Tuning the density of PdPtSi2 (Pmn2_1) by biaxial strain in the (001) plane

For PdPtSi2 (Pmn2_1), the aim is a density of 10.044 g/cm³ within 0.020 g/cm³, reached by varying the biaxial strain in the (001) plane. The runs use PBE in CP2K 2026.2. Calculations are available only at the settings -3, -2, -1 and 0 %.

At 0 %, the initial run gives 9.729 g/cm³. The value obtained so far is too low. Since stretching a crystal usually lowers its density, the next run uses -1 %, which gives 9.830 g/cm³.

A straight line through the last two runs reaches the target at about -3.1 %. The nearest available setting is -3 %, which gives 10.032 g/cm³. After three runs, the search ends at -3 %, where the value of 10.032 g/cm³ meets the target.